We want to find the strain along [110] under uniaxial stress at which LiZnP (half-Heusler) has a minimum direct gap of 1.547 eV, give or take 0.007 eV. To find it, we run WC calculations in Elk. The crystal structures had been relaxed beforehand with PBEsol. The available settings are limited to 0, +0.75, +1.5 and +2.25 %.

At 0 %, the first calculation yields 1.595 eV.

The first run already used a setting at one end of the range, and its result came out too high. That leaves only the settings on one side, so the next run uses +1.5 %, which gives 1.504 eV.

The last two runs, joined by a straight line, put the target at roughly +0.79 %. At +0.75 %, the closest setting to that, the result is 1.551 eV.

The result is close enough to the target, so we are done after three runs.